For MgGeAs2 (I-42d), we search for the pressure that gives a minimum optical phonon frequency of 49.41 cm⁻¹, with a tolerance of 0.90 cm⁻¹. The calculations use PET-OMat-S+D3(BJ) in UPET 0.3.1. The settings we are able to run are 0, 1.5, 3 and 4.5 GPa, and no others.

We start at 0 GPa and get 62.52 cm⁻¹. The first run used the setting at one end of the range, and its result was already too high. That leaves only the settings on one side, so the next run uses 1.5 GPa, which gives 56.91 cm⁻¹. From the last two runs, a linear estimate puts the target at roughly 3.5 GPa. We run at 3 GPa, as close as we can get, and obtain 49.84 cm⁻¹. The result lies within the tolerance, which completes the search.

The following table gives each run mentioned so far, in the order in which it was made.

<table>
<tr><th>pressure (GPa)</th><th>min. optical phonon at Γ (cm⁻¹)</th></tr>
<tr><td>0</td><td>62.52</td></tr>
<tr><td>1.5</td><td>56.91</td></tr>
<tr><td>3</td><td>49.84</td></tr>
</table>